The aim here is to find the share of Ag replaced by Pd at which Ag (fcc) attains a mean nearest-neighbour distance of 2.831 Å, to within 0.006 Å. The answer comes from calculations with LDA, run in GPAW 26.7.0. Calculations are available only at the following settings: 0, 25, 50, 75 and 100 %.

The search begins at 25 %, where the result is 2.797 Å.

The value falls short of the target. Since one point alone gives no direction, a further run follows at 0 %, yielding 2.830 Å.

This meets the target within the tolerance, and two runs were needed in all.